We sought, among 10 crystals of space group R3m, a crystal with a maximum zone-centre phonon frequency without LO shift of 763 cm⁻¹ to within 20 cm⁻¹. Candidates were calculated one after another with PBEsol using GPAW. The volume per atom of each candidate, known from earlier calculations, is listed in the following table.

| candidate | volume per atom (Å³) |
|---|---|
| VInC2 | 13.626 |
| ZrSiC2 | 13.139 |
| VAlC2 | 11.697 |
| CsBrO3 | 19.741 |
| MgHgS2 | 24.015 |
| BaSrHf2O6 | 14.216 |
| VGaC2 | 12.084 |
| CdHgS2 | 25.102 |
| AlCdPS | 22.174 |
| Cu2IBr | 24.412 |

Earlier results establish a tendency within crystals of space group R3m: those with a larger volume per atom mostly have a lower maximum zone-centre phonon frequency without LO shift. The candidates were chosen with this in mind.

We began with VGaC2, for which the maximum zone-centre phonon frequency without LO shift is 802 cm⁻¹.

With the value above the target, the search moved to ZrSiC2, a crystal with a larger volume per atom (13.139 Å³), which gives 761 cm⁻¹.

With the tolerance met, this crystal is identified as the one sought.